For 11 point defects in crystals that contain oxygen, the aim was to find one with a change in volume per atom of 1.0 %, within 0.2 %. The change in volume per atom was obtained one candidate at a time, with SevenNet-l3i5 in SevenNet. For each candidate the distance to the site's neighbours was known beforehand from earlier calculations, as shown in the following table.

```
candidate  crystal structure                                                               defect  mean distance to neighbours (Å)
BaZrB2O6                 R-3                                           Nb-doped, cell of 40 atoms                             2.03
Sb2AsPO10                 C2                                           Bi-doped, cell of 28 atoms                             2.13
BaTiB2O6                 R-3                                           Zr-doped, cell of 40 atoms                             2.10
Ba2ZrTiO6              Fm-3m                                                              8.33% N                             2.06
Ba2Zr7O16                R-3                                           Hf-doped, cell of 25 atoms                             2.11
MgO                     R-3m  Cl-doped, −2.4% biaxial strain in the (111) plane, cell of 32 atoms                             2.28
LaAlO3                  R-3c                                           Si-doped, cell of 40 atoms                             1.82
SrCuO2                  Cmcm                                                              12.5% P                             2.20
MgZnO2                  P3m1  Y-doped, −1.5% biaxial strain in the (0001) plane, cell of 36 atoms                             2.13
InGaZnO4                 R3m                                            N-doped, cell of 28 atoms                             2.00
SiGeSn2O8               Cmmm                                           Al-doped, cell of 24 atoms                             1.95
```

For point defects in crystals that contain oxygen, a larger distance to the site's neighbours has been found in earlier results to go mostly with a larger change in volume per atom. The choice was guided by this. For Y-doped MgZnO2, the first candidate, the change in volume per atom came out as 1.6 %. The result exceeded the target, and Zr-doped BaTiB2O6, whose distance to the site's neighbours was 2.10 Å, was chosen for its smaller distance to the site's neighbours. It gave 2.3 %. For Zr-doped BaTiB2O6, the result went the wrong way, which shows that the distance to the site's neighbours does not decide everything. The search was continued from there. To bring the result down, Nb-doped BaZrB2O6 was taken next, as its distance to the site's neighbours of 2.03 Å is smaller. It gave -1.1 %. A straight line through the last two results puts the target at a distance to the site's neighbours of about 2.07 Å. Of the candidates left, Ba2ZrTiO6 with 8.33% N comes nearest (2.06 Å), and it gave 1.0 %. The target of 1.0 % is met within the tolerance, so this crystal is the one that was sought.